We seek the biaxial strain in the (11-20) plane at which the density of FeNiPt (P3m1) equals 13.8 g/cm³ to within 0.1 g/cm³. The calculations use PBEsol as implemented in VASP 6.6.1. Runs are limited to -0.8, 0, +0.8 and +1.6 %, and no intermediate settings are available.

The first run, at +1.6 %, gives 13.3 g/cm³. So far the value is too low. It is known that stretching a crystal usually lowers its density. The search therefore moves to +0.8 %, which gives 13.5 g/cm³.

Since the last step moved toward the target but fell short, the next setting is 0 %, further along. The result is 13.6 g/cm³. The direction was correct, but the step was not large enough, so a run at −0.8 % follows. It yields 13.8 g/cm³. This value, 13.8 g/cm³ at −0.8 %, meets the target of 13.8 g/cm³, so four runs were sufficient.